Calculations with r2SCAN in VASP 6.6.1 are used to find the thickness of a film with (10-10) faces at which the band gap of HgS (wurtzite) comes to 1.16 eV, allowing a deviation of 0.03 eV. Calculations can be performed only at the following settings: 3.6, 7.2, 10.8 and 14.4 Å.

Starting at 14.4 Å, one obtains 0.54 eV. The first run used a setting at one end of the available range, and its result was too low. Only settings on one side therefore remain, and the next run uses 7.2 Å, which gives 0.91 eV. Although the change moved toward the target, it fell short, so the search proceeds further, to 3.6 Å. The result there is 1.16 eV. The target is reached at 3.6 Å, with 1.16 eV. A total of three runs was needed.

All runs discussed in this entry are summarised in the table below, in chronological order.

| thickness (Å) | band gap (eV) |
|---|---|
| 14.4 | 0.54 |
| 7.2 | 0.91 |
| 3.6 | 1.16 |